Target: a volume per atom of 26.9 Å³, within 0.5 Å³, for one of 9 crystals of three elements. Calculations are done one at a time with PBE in VASP 6.6.1.

For each candidate the table gives the mean atomic mass, which is known beforehand.

| candidate | mean atomic mass (u) |
|---|---|
| TiAs3Te (Pmmm) | 80 |
| CrIn2N2 (Pmm2) | 62 |
| TiAl3Ni2 (P1) | 41 |
| Ni2CuO3 (I4/mmm) | 38 |
| LiTi2P3 (P-3m1) | 33 |
| PrRh3H (P6/mmm) | 90 |
| Ca4Ge2N (P-3m1) | 46 |
| ZrTaS3 (P4/mmm) | 74 |
| Ti2PtTe3 (P6/mmm) | 112 |

For crystals of three elements, earlier results link a higher mean atomic mass with a larger volume per atom in most cases. Candidates are picked with this in mind. First candidate: TiAl3Ni2, with a volume per atom of 13.5 Å³. The result lies below the target. The next candidate therefore has a higher mean atomic mass: Ti2PtTe3, at 112 u, which gives 27.1 Å³. Done after two runs. Ti2PtTe3 gives 27.1 Å³, close enough to 26.9 Å³.